Finding a target longitudinal speed of sound among crystals of four elements

This search goes through 9 crystals of four elements to find a longitudinal speed of sound of 5.80 km/s, within 0.07 km/s. We calculate the longitudinal speed of sound with PET-OMAD-S+D3(BJ) in UPET for one crystal at a time. Earlier calculations provide the following values of the volume per atom for the candidates.

```
candidate	volume per atom (Å³)
AlIn2AsP2 (P3m1)	23.84
MgBeHgS3 (P3m1)	19.81
MgZnCd2Se4 (Amm2)	25.27
Mg4Si3SnN8 (P3m1)	11.33
Mg5Te2Se2S (Imm2)	27.02
Zr3HfSi4Se4 (I4mm)	17.19
Be3CdSe3S (R3m)	18.17
InAgW2O8 (P2)	12.13
Al2GaInSb4 (P1)	29.23
```

Earlier results for crystals of four elements guide the search. In these crystals, the longitudinal speed of sound is mostly lower when the volume per atom is larger. The first candidate, MgBeHgS3, gives 4.54 km/s. The result lies below the target. We therefore turn to Mg4Si3SnN8, whose volume per atom of 11.33 Å³ is smaller, and obtain 8.24 km/s. The last two points, on a straight line, place the target near a volume per atom of 16.92 Å³. We choose Zr3HfSi4Se4, whose volume per atom of 17.19 Å³ comes closest, and obtain 5.77 km/s. That matches the target of 5.80 km/s, and the search stops after three runs.